## Finding the biaxial strain in the (001) plane that gives Na2S (antifluorite) the right band gap

The question is which biaxial strain in the (001) plane gives Na2S (antifluorite) a band gap of 4.047 eV, within a tolerance of 0.010 eV. Each step is a calculation with G0W0@PBE, carried out in ABINIT. The structures themselves were not optimized in this step but had already been relaxed with PBE. Runs are available at -1.6, -0.8, 0, +0.8 and +1.6 % and at no other settings.

A first calculation at +0.8 % yields 4.104 eV. Too high, then. With just one result there is no telling which way to turn, so the search tries -0.8 % next and obtains 4.206 eV. A linear estimate from the last two runs points to roughly +1.69 %, so the next run uses the nearest available setting, +1.6 %, and yields 4.048 eV. This is within the tolerance of the target value, so no further runs are needed.